Worked example: which pressure yields the wanted band gap for SnSiO4 (Pmmm)

Problem: at which pressure does the band gap of SnSiO4 (Pmmm) reach 2.01 eV, within 0.04 eV? We answer this with calculations using PBEsol in Quantum ESPRESSO. The allowed settings are 0, 5, 10 and 20 GPa, and no others.

A first calculation at 0 GPa yields 1.75 eV. A first result below the target at the outermost setting leaves only one direction open. The search therefore turns to 10 GPa and finds 2.23 eV. A linear estimate from the last two runs gives about 5.4 GPa. The nearest setting we can use is 5 GPa. There the value is 2.00 eV. The tolerance is met. The search took three runs.